## Cd5HgSe6 (P-3m1): adjusting the pressure to obtain a set lattice parameter a

For Cd5HgSe6 (P-3m1), the pressure was varied to bring the lattice parameter a to 3.941 Å, within 0.002 Å. Each run was a PBEsol calculation in GPAW 26.7.0. Runs were possible only at the settings 0, 0.5, 1 and 2 GPa, so the calculations were limited to these values.

I started at 0 GPa, which gave 3.974 Å. At this point the value was too high. From physics, pressure usually shortens the lattice parameters. Following this, 1 GPa was run next and gave 3.957 Å. A straight line through the last two runs reached the target at about 1.94 GPa. The nearest available setting was 2 GPa, which gave 3.940 Å. This was within the tolerance of the target, so the search ended.